Finding the share of Se replaced by S at which Zn2TeSe (P-4m2) reaches a target volume per atom

The question is which share of Se replaced by S gives Zn2TeSe (P-4m2) a volume per atom of 24.25 Å³, with a tolerance of 0.09 Å³. PBEsol calculations in VASP 6.6.1 settle it. Runs are restricted to 0, 25, 50, 75 and 100 %, and the search is confined to these settings.

The search begins at 100 %, with a result of 23.36 Å³. The first run used the setting at one end of the range, and its result was too low. Only settings on one side remain, so the next run used 75 %, which gave 23.80 Å³.

A straight line through the last two runs reaches the target at about 49 %. The nearest available setting, 50 %, gives 24.23 Å³. Since the result is within the tolerance, the search ends.

Taken together, the runs form the sequence shown in the table below, from first to last.

| share replaced (%) | volume per atom (Å³) |
|---|---|
| 100 | 23.36 |
| 75 | 23.80 |
| 50 | 24.23 |